For H2O (P4_2nm), we look for the strain along [001] under uniaxial stress that brings the minimum direct gap to 6.383 eV, allowing a deviation of 0.004 eV, and we do so by running r2SCAN+D3(BJ) calculations in VASP. Here the choice is limited: a run can be performed at 0, +1.2, +2.4 and +3.6 %, and at no other setting.

Our first run is made at 0 % and returns 6.465 eV. The first run was made at one end of the range of settings, and its value came out too high. Only settings on one side of it are left to try, so we turn next to +2.4 %, which gives 6.413 eV. By a linear estimate from the last two runs, the target should lie at about +3.8 %. The run at +3.6 %, the nearest setting available, gives 6.382 eV. This meets the target of 6.383 eV within the tolerance, which brings the search to an end.